Matching a required volume per atom within crystals of four elements

This entry searches 9 crystals of four elements for a volume per atom of 25.166 Å³ within 0.400 Å³, calculating one candidate at a time by PBEsol in SIESTA.

For every candidate I already have the mean atomic mass, as the following table shows.

\begin{tabular}{lr}
\hline
candidate & mean atomic mass (u) \\
\hline
AlGa2SbAs2 (P3m1) & 73.01 \\
BaSrTi2O6 (Amm2) & 41.67 \\
TiSi2GeO8 (P3m1) & 25.39 \\
AlGa2In2N5 (R-3m) & 46.61 \\
MgZn2HgO4 (P3m1) & 52.46 \\
In2Co6CN (Fm-3m) & 60.93 \\
CaLi2SiO4 (I-42m) & 18.25 \\
VAlSe2O2 (Cmmm) & 44.64 \\
Al2SiGeO7 (Cm) & 24.24 \\
\hline
\end{tabular}

In earlier results for crystals of four elements, crystals with a higher mean atomic mass mostly had a larger volume per atom. I rely on this when picking the next candidate.

CaLi2SiO4 comes first and gives 10.188 Å³. Too low. I therefore pick AlGa2SbAs2, whose mean atomic mass is higher at 73.01 u, and obtain 25.333 Å³. With this result the crystal matches the target, and I stop.